The question addressed here is which of 13 crystals of space group Pmn2_1 reaches a density of 13.252 g/cm³, with a tolerance of 0.400 g/cm³. It is answered by calculating the density with PET-OMAD-S in UPET, candidate by candidate.

Each candidate is listed below with its previously known mean atomic mass.

```
candidate   mean atomic mass (u)
Si2GeC                        35
Sc2Ru2SiGe                    65
CdZnS2                        60
Pt2SiSn                      134
ZnCdO2                        52
WMoC                          97
AgGaS2                        60
Li3SbO4                       26
In2PN                         69
Li3BiO4                       37
ScNbSi2                       49
Li3AsO4                       20
Li3VO4                        17
```

Previous results for crystals of space group Pmn2_1 suggest that the density is mostly higher when the mean atomic mass is higher, and the candidates are chosen accordingly.

Calculated first, In2PN gives a density of 5.744 g/cm³. With the value too low, Pt2SiSn is chosen next for its higher mean atomic mass of 134 u. The calculation returns 13.154 g/cm³. This crystal therefore meets the target of 13.252 g/cm³ within the tolerance and is the one sought.